Among 14 crystals of space group P4/nmm that contain selenium, one is sought whose density equals 7.98 g/cm³, to within 0.20 g/cm³. Candidates are calculated one after another with PBE, using the unnamed code. The candidates and their known values of the mean atomic mass are presented in the following table.

| candidate | mean atomic mass (u) |
|---|---|
| Pt2Se | 156.4 |
| SnSe | 98.8 |
| BSe2 | 56.3 |
| MgCd2Se | 82.0 |
| EuAgSeF | 89.4 |
| Sn4Se3 | 101.7 |
| BeSe3 | 61.5 |
| Sn3Se2 | 102.8 |
| PtSe2 | 117.7 |
| PbSe | 143.1 |
| Cd2Se | 101.3 |
| RbTlSe | 122.9 |
| NaScSe2 | 56.5 |
| Se | 79.0 |

The choice of candidates rests on earlier findings for crystals of space group P4/nmm that contain selenium, according to which their mean atomic masses and densities mostly increase together.

1. The initial candidate, BSe2, gives a value of 5.40 g/cm³.
2. This result is too low, so a crystal with a higher mean atomic mass is taken next: MgCd2Se, whose mean atomic mass is 82.0 u. It gives 5.84 g/cm³.
3. The value lies below the target. The next candidate is therefore Sn3Se2, with a higher mean atomic mass of 102.8 u, and its calculation yields 5.98 g/cm³.
4. Because this value is below the target, the next calculation concerns RbTlSe, whose mean atomic mass is higher, at 122.9 u. It returns 5.49 g/cm³.
5. For RbTlSe, the result moved away from the target in spite of the rule of thumb. Evidently the mean atomic mass is not all that matters, and further candidates are considered. As the result is too low, Pt2Se is chosen next, its mean atomic mass of 156.4 u being higher. It produces 14.76 g/cm³.
6. A linear estimate based on the last two calculations gives a mean atomic mass of approximately 131.9 u. The search continues with PbSe, whose mean atomic mass of 143.1 u is the nearest available, and obtains 7.87 g/cm³.

Accordingly, this is the crystal sought, and no further candidates need to be examined.